At which biaxial strain in the (010) plane does Co5Re3 (Pmm2) have an in-plane stress of 4.37 GPa, within 1.00 GPa? This is determined with PET-OMat-S calculations in UPET 0.3.1. Permitted settings for the runs are -2.4, -1.2, +1.2 and +2.4 %. Intermediate values are not available.

The search begins at +2.4 %, with a result of 8.87 GPa. The value is too high. Since more stretching needs more tensile stress, the next run uses +1.2 %, which gives 4.78 GPa. That meets the target within the tolerance. The search stops here after two runs.